Finding the biaxial strain in the (10-10) plane that gives AlN (wurtzite) a chosen band gap

Here we search for one setting. What biaxial strain in the (10-10) plane brings the band gap of AlN (wurtzite) to 4.54 eV? We accept any result within 0.01 eV. The runs use PySCF with LDA. A note on structures. These were relaxed with r2SCAN before the calculations here. Our choice is limited to -3.6, -2.4, -1.2 and 0 %. Any other setting is outside what we can compute.

The first run is at 0 %. It gives 4.37 eV.

We started at the extreme setting. The value was too low. So we can only move in one direction, and -2.4 % comes next. It gives 4.53 eV. This is within the tolerance, and the search ends. In total we made two runs.